At which share of Sn replaced by Ge does Sn (diamond) attain a shear modulus of 43 GPa, within a tolerance of 1 GPa? Calculations with PBE in the unnamed plane-wave code are used to answer this. Runs can be carried out at 0, 12.5, 62.5, 87.5 and 100 % only.

The first run, at 87.5 %, gives 38 GPa. The value falls short of the target, but one run alone does not indicate the direction of change. A second calculation at 12.5 % gives 21 GPa. Reversing the direction of the search, the next run is made at 100 %. It gives 43 GPa. With 43 GPa at 100 %, the target is reached, and no further runs are required.